Finding the share of Ga replaced by Sc at which AlGa3O6 (R3) reaches a given mean nearest-neighbour distance

In this exercise we look for the share of Ga replaced by Sc at which AlGa3O6 (R3) has a mean nearest-neighbour distance of 1.9145 Å, within 0.0030 Å. The calculations are done with SevenNet-0+D3(BJ) in SevenNet 0.13.0. In this exercise the calculations can be carried out only at the settings 0, 33.3, 66.7 and 100 %, so the answer must be chosen from among these values.

The first run, at 100 %, gives 1.9786 Å. The first run sat at the very edge of the available settings, and its value came out too high. That leaves only one direction in which to move, so the next run uses 33.3 %. The result is 1.9269 Å. That moved towards the target without reaching it, so the next run goes on to 0 % and yields 1.9153 Å. This falls within the tolerance, and with it the search ends after three runs in all.